**Screening crystals that contain magnesium by effective hole mass**

I am looking for a crystal among 11 crystals that contain magnesium whose effective hole mass is 0.15 mₑ, within 0.03 mₑ. Each candidate is calculated in turn with HISS in the unnamed plane-wave code. Earlier calculations already give the band gap for every candidate. These values are collected in the following table.

| candidate | band gap (eV) |
|---|---|
| Mg2AlAgSe4 (I-42m) | 3.350 |
| MgBePb2As4 (I-4) | 0.701 |
| MgGaInSe4 (R3m) | 0.827 |
| MgBeSi2As4 (I-4) | 2.059 |
| MgHg4Se5 (I-4m2) | 0.748 |
| MgBeGe2As4 (I-4) | 1.650 |
| MgHg4S5 (I-4m2) | 1.373 |
| MgAg2SnTe3S (Cc) | 1.231 |
| MgCuAgSiSe4 (I-4) | 2.404 |
| MgS (wurtzite) | 5.133 |
| MgAg2SiSe4 (I-42m) | 2.275 |

Among crystals that contain magnesium, the band gap and the effective hole mass have mostly risen together in earlier results: where the band gap is larger, the effective hole mass is usually larger. The search uses this as a guide.

I start with MgAg2SiSe4, which gives 0.82 mₑ.

Above target. The next choice is MgHg4Se5, with a smaller band gap of 0.748 eV, giving 0.17 mₑ.

That matches the target of 0.15 mₑ, and the search stops after two runs.